Calculations with PET-OMAD-S in UPET 0.3.1 are used to find the biaxial strain in the (0001) plane at which the volume per atom of Ti3Nb2W3N8 (P3m1) equals 10.28 Å³ to within 0.02 Å³. Only the settings 0, +1, +2 and +3 % were available for the runs.

The first run, at 0 %, gives 10.00 Å³. It is known that stretching a crystal usually gives it more volume. With the present value too low, the next run therefore uses +2 %, which yields 10.29 Å³. Since this result is close enough to the target of 10.28 Å³, the search ends. Between the runs, interpolation places exactly 10.28 Å³ at about +1.93 %.